Screening crystals of four elements for a particular elastic constant C44

Here, 12 crystals of four elements are candidates for an elastic constant C44 of 14 GPa, with a tolerance of 3 GPa. Their elastic constants C44 are calculated singly with PET-OMat-S+D3(BJ), run in UPET 0.3.1, until one fits.

The table below lists the candidates together with their mean nearest-neighbour distance, as obtained in earlier calculations.

| candidate | structure | mean nearest-neighbour distance (Å) |
|---|---|---|
| Zr3SnSe7S | P3m1 | 2.6747 |
| AlGa4As3P2 | R3m | 2.3965 |
| Al2Ga4As3P3 | P3m1 | 2.3961 |
| Al4GaAs4P | R3m | 2.4247 |
| Al2GaSbP2 | P3m1 | 2.4042 |
| ZrHf2Se2S4 | P3m1 | 2.5729 |
| Zn3HgSeS3 | P3m1 | 2.3727 |
| AlGa2In3As6 | P3m1 | 2.5198 |
| AlIn3Sb3P | R3m | 2.5889 |
| Al4TeSeS2 | P3m1 | 2.4379 |
| Y2ScGaN4 | R3m | 2.2914 |
| Ti2GaNi2P | R3m | 2.3569 |

For crystals of four elements, earlier work suggests a general tendency: where the mean nearest-neighbour distance is larger, the elastic constant C44 is mostly lower. The search makes use of this. Calculated first, Zn3HgSeS3 has an elastic constant C44 of 24 GPa. With the value above the target, Al2GaSbP2 is chosen for its larger mean nearest-neighbour distance of 2.4042 Å. Its result is 28 GPa. The outcome for Al2GaSbP2 runs against the rule of thumb and takes the value away from the target. Other factors besides the mean nearest-neighbour distance must play a part, and the search continues. Since the value is too high, the next candidate should have a larger mean nearest-neighbour distance. Al4GaAs4P, with 2.4247 Å, gives 36 GPa. Here the rule of thumb fails: Al4GaAs4P moves the result away from the target, showing that the mean nearest-neighbour distance does not tell the whole story. The search carries on. Since the value is too high, the next candidate should have a larger mean nearest-neighbour distance. AlGa2In3As6, with 2.5198 Å, gives 25 GPa. The target should lie near a mean nearest-neighbour distance of 2.6149 Å, by a straight line through the last two results. AlIn3Sb3P has 2.5889 Å, the nearest value left. The calculation gives 19 GPa. A linear estimate from the last two results gives a mean nearest-neighbour distance of about 2.6465 Å. Zr3SnSe7S is nearest among those left. Its mean nearest-neighbour distance is 2.6747 Å, and it gives 14 GPa. The result identifies this crystal as the one sought, which concludes the search.